Among 12 crystals that contain calcium, one with a minimum direct gap of 1.23 eV to within 0.20 eV is sought. Candidates are calculated one after another, using PBE+D3 in GPAW. Geometries were taken from a prior relaxation with PBEsol.

For each candidate, the mean atomic mass is known in advance. The values are as follows.

| candidate | mean atomic mass (u) |
|---|---|
| CaMgC2O6 (R-3) | 18 |
| Ca3PCl3 (Pm-3m) | 37 |
| CaMgO2 (R-3m) | 24 |
| CaCd2P2 (P-3m1) | 65 |
| Ca2SbCl (P3m1) | 59 |
| Ca4Sb2O (I4/mmm) | 60 |
| CaMg2Bi2 (P-3m1) | 101 |
| CaTe (rock salt) | 84 |
| CaZn2P2 (P-3m1) | 47 |
| CaZnC2O6 (R-3) | 23 |
| CaCdC2O6 (R-3) | 27 |
| Ca3AsCl3 (Pm-3m) | 43 |

Within crystals that contain calcium, earlier results associate a higher mean atomic mass mostly with a smaller minimum direct gap, which guides the choice.

1. Starting with Ca3PCl3, the calculated minimum direct gap is 1.77 eV.
2. With the value too high, the next choice is CaZn2P2, whose mean atomic mass of 47 u is higher. The calculation gives 1.10 eV.

The result agrees with the target of 1.23 eV within the tolerance, and this crystal is therefore the one that was sought.